## Finding a crystal of the right maximum atomic spin moment among crystals of space group Fm-3m that contain oxygen

Using LDA in SIESTA, we calculate the maximum atomic spin moment of 9 crystals of space group Fm-3m that contain oxygen one at a time until one reaches 1.926 μB, within 0.070 μB. The crystal structures had been relaxed beforehand with a different method, r2SCAN. For reference, the table lists the density of states near the Fermi level of each candidate, taken from earlier calculations.

| candidate | DOS within 0.2 eV of the Fermi level (states/eV per atom) |
|---|---|
| Sr2CrGeO6 | 0.370 |
| Sr2CrMoO6 | 0.173 |
| KBaTi2O6 | 0.531 |
| Sr2TiCrO6 | 0.352 |
| Sr2HfCrO6 | 0.385 |
| Sr2CrPbO6 | 0.525 |
| Sr2CrSnO6 | 0.426 |
| Sr2WMoO6 | 0.378 |
| Sr2MnMoO6 | 0.328 |

For crystals of space group Fm-3m that contain oxygen, earlier results indicate that the density of states near the Fermi level and the maximum atomic spin moment mostly move in opposite directions, with a higher density of states near the Fermi level going with a smaller maximum atomic spin moment. We let this guide the search.

We start with Sr2CrPbO6 and obtain a maximum atomic spin moment of 1.799 μB. The result is too low, so we pick Sr2CrSnO6, which has a lower density of states near the Fermi level of 0.426 states/eV per atom. Its calculation gives 1.858 μB. We have therefore found the crystal in question and can stop here.